Which biaxial strain in the (0001) plane gives Si2C3 (R3m) a volume per atom of 9.85 Å³, within 0.01 Å³? Each run is a PET-OMAD-S calculation in UPET 0.3.1. Only the settings 0, +0.5, +1 and +1.5 % are open for runs.

The first run, at 0 %, gives 9.67 Å³.

So far the result is too low. Because stretching a crystal usually gives it more volume, the search moves to +1 %. The result there is 9.85 Å³.

This meets the target within the tolerance, and no further runs are needed.